We want the share of Nb replaced by W at which NbVC (P3m1) has a lattice parameter c of 4.62 Å, with a tolerance of 0.01 Å. Each run is a TPSS calculation in VASP. Only the following settings can be used in a run: 0, 33.3, 66.7 and 100 %.

The first run, at 100 %, gives 4.56 Å. The result of the first run, made at the edge of the range of settings, was below the target. This leaves settings on one side only. Of these, 33.3 % is run next, with the result 4.69 Å. The linear estimate from the last two runs is about 69 %. At 66.7 %, the nearest available setting, the result is 4.62 Å. This lies within the tolerance around the target, and the search is complete after three runs.